The task is to find the pressure at which CdSnO2 (P4/nmm) has a lattice parameter c of 7.516 Å, within 0.008 Å. The runs use LDA in SIESTA. The set of possible settings is fixed. It consists of 0, 0.5, 1 and 1.5 GPa.

Start at 0 GPa. Result: 7.670 Å.

Because pressure usually shortens the lattice parameters and the current value is too high, the next setting to try is 0.5 GPa. This yields 7.610 Å.

By a linear estimate the target lies near 1.28 GPa. The nearest setting available is 1.5 GPa. Result: 7.516 Å.

The tolerance is met. The search stops here.